The share of Ti replaced by Mg is varied until the distance to the site's neighbours of TiSi2 (Fddd) equals 2.781 Å to within 0.003 Å. Each run is a calculation with r2SCAN in the unnamed code. Runs can be carried out at 0, 6.25, 12.5 and 25 % only.

Starting at 0 %, the value obtained is 2.669 Å.

At the extreme setting used first, the computed value is too low. The remaining settings lie on a single side, and 12.5 % is taken next. It gives 2.782 Å.

The deviation from 2.781 Å is within the tolerance. The search is therefore complete after two runs.